### Band gap of TiO2 (P4_2/mnm) as a function of share of Ti replaced by Hf

At what share of Ti replaced by Hf does the band gap of TiO2 (P4_2/mnm) come to 2.50 eV, within 0.07 eV? Calculations with PBE+U+D3(BJ) in the unnamed code answer this. The computed data cover only the settings 0, 25, 50, 75 and 100 %.

The first run, at 100 %, gives 3.94 eV. With the first run at the end of the range already too high, the remaining candidates lie on one side. Of these, 50 % comes next and gives 2.63 eV. A further step, to 0 %, yields 2.18 eV. A linear estimate places the target at about 36 %. The run at the nearest setting, 25 %, yields 2.30 eV. The search finds no suitable setting. Results for 25 % and 50 %, which are neighbours, bracket 2.50 eV without either falling within the tolerance. Interpolating linearly between them gives about 40 %, while the closest actual setting is 50 %, at 2.63 eV.